The formation energy across crystals of space group P4/mmm: finding a match

Our goal is a crystal with a formation energy of -0.3839 eV/atom, within 0.0700 eV/atom, among 10 crystals of space group P4/mmm. With PBEsol in Quantum ESPRESSO 7.5, we calculate one candidate at a time until we find one. For every candidate the mean nearest-neighbour distance is known from earlier calculations, and the table below summarises these values.

```
candidate  mean nearest-neighbour distance (Å)
Al2CuIr                                 2.5648
LaPd2Pb                                 3.0359
HfTi3C4                                 2.1367
InCuPt2                                 2.7488
ScGaN2                                  2.1792
KLaRu2O6                                2.0904
CuRu                                    2.5358
TiMoPb2O6                               2.1125
CaSnSO2                                 2.2858
Rb2CaZnF6                               2.2486
```

Since earlier results for crystals of space group P4/mmm show that those with a larger mean nearest-neighbour distance mostly have a higher formation energy, we let the mean nearest-neighbour distance guide our choice. We begin the search with KLaRu2O6, obtaining a formation energy of -1.8028 eV/atom. Too low. A crystal with a larger mean nearest-neighbour distance should bring us closer, so we try Al2CuIr with 2.5648 Å, which gives -0.5722 eV/atom. That falls short of the target, so we move to InCuPt2, which has a larger mean nearest-neighbour distance of 2.7488 Å. The calculation gives -0.3738 eV/atom. This matches the target of -0.3839 eV/atom, so the search stops after three runs.